The task is to find the biaxial strain in the (0001) plane that puts the minimum direct gap of Al2SbP (R3m) at 1.06 eV, with a tolerance of 0.01 eV. We calculate with HSE06, using VASP 6.6.1. All structures were first relaxed with PBE. The calculations here then started from them. The available settings are -1, -0.5, 0, +0.5 and +1 %. There are no runs at any other setting.

First run, at 0 %: 1.08 eV.

That is too high, and one run does not tell us which way to go. So a second run at +1 %: it gives 1.03 eV.

A linear estimate from the last two runs gives about +0.40 %. The closest available setting is +0.5 %, and it gives 1.05 eV.

Inside the tolerance. The search finishes after three runs.